**Finding the pressure that gives GeO2 (rutile) a desired minimum direct gap**

Suppose we need the minimum direct gap of GeO2 (rutile) to be 4.180 eV, within 0.050 eV. Calculations with G0W0@PBE in ABINIT tell us which pressure achieves this. These calculations start from structures previously relaxed with PBEsol. Calculations are available only at the following settings: 0, 5, 10 and 15 GPa.

At 0 GPa, the first run gives 3.289 eV. The opening run was placed at the edge of the range of settings. Its result fell short of the target, which leaves only the settings on one side to explore. Moving to 5 GPa gives 3.617 eV.

The last two runs, joined by a straight line, suggest about 13.6 GPa. We therefore try 15 GPa, the nearest available setting, which gives 4.213 eV. This is close enough to 4.180 eV to end the search, which took three runs in total.